Share of V replaced by Ta and the lattice parameter a of NbV3Se8 (C2/m)

At which share of V replaced by Ta does the lattice parameter a of NbV3Se8 (C2/m) reach 11.81 Å, within 0.04 Å? Calculations with r2SCAN in the unnamed plane-wave code answer this. Only the settings 0, 33.3, 66.7 and 100 % are available for runs.

The search begins at 0 %, with a result of 11.04 Å.

The search started from an extreme setting. That run gave a value that was too low. All remaining settings therefore lie on one side. The next choice was 33.3 %, which gave 11.29 Å.

The last step went the right way but not far enough. So the next run is at 100 %, further on. It gives 11.80 Å.

This is within the tolerance, and the search ends.